The question is which of 10 crystals of space group Pm-3m reaches a band gap of 2.22 eV, to within 0.09 eV. Each candidate is calculated in turn using WC in ABINIT. The crystal structures had been relaxed with PBEsol before these calculations. The following table gives the known mean atomic mass of each candidate.

```
candidate,mean atomic mass (u)
Se,78.97
Li3SbTe4,81.62
LaB6,29.11
Sr3SbN,79.73
Mg3SbH3,28.24
Li3TaTe4,89.02
Te,127.60
Mg3AsH3,21.55
Mg3PH3,15.27
Mg3H3N,12.85
```

Earlier results for crystals of space group Pm-3m show that those with a higher mean atomic mass mostly have a smaller band gap. This was used to guide the choice of the next candidate.

Starting with Mg3H3N, the calculated band gap is 3.15 eV. Since the value is too high, the next candidate is LaB6, with a higher mean atomic mass of 29.11 u. Its result is 0.00 eV. A straight line through the last two results puts the target at a mean atomic mass of about 17.65 u. Of the remaining candidates, Mg3PH3 comes nearest (15.27 u), and it gives 2.25 eV. The result matches the target of 2.22 eV within the tolerance, so this crystal is the one sought.